The task was to find the share of Bi replaced by Y that brought the lattice parameter a of Bi2SeO2 (I4/mmm) to 3.844 Å, within 0.003 Å. Each run was an HSE06 calculation done in the unnamed code. We could only run calculations at 0, 25, 50, 75 and 100 %, so we limited the search to these settings.

We began with a run at 25 %, which gave 3.856 Å. That was too high. To learn which way the value changed, we ran a second calculation at 50 %, which gave 3.846 Å. The value lay within the tolerance, and the search was complete after two runs.